A target density of states near the Fermi level among crystals of space group C2/m that contain nitrogen

Among 11 crystals of space group C2/m that contain nitrogen, we search for one with a density of states near the Fermi level of 0.237 states/eV per atom within 0.009 states/eV per atom. Candidates are computed one by one using PBEsol in Quantum ESPRESSO.

From earlier calculations, the mean nearest-neighbour distance of every candidate is already known and is given in the following table.

```
candidate	mean nearest-neighbour distance (Å)
Ti2NbVN4	2.0622
Zr2Ti3N5	2.1227
Hf4TiN5	2.1996
Ta4Ru2N3	2.0984
HfTiN2	2.1405
Zr5C2N3	2.2865
HfMo4N5	2.1040
Hf2WMoN4	2.2001
TiNbN2	2.1089
Ti4CN3	2.1048
HfNbN2	2.1857
```

Guided by earlier results for crystals of space group C2/m that contain nitrogen, in which a larger mean nearest-neighbour distance mostly accompanies a lower density of states near the Fermi level, the search picks candidates accordingly.

First in line is HfMo4N5, with a density of states near the Fermi level of 0.368 states/eV per atom. Since the value is too high, HfNbN2 is tried next, having a larger mean nearest-neighbour distance of 2.1857 Å. It yields 0.242 states/eV per atom. With this, the crystal sought is found after two runs.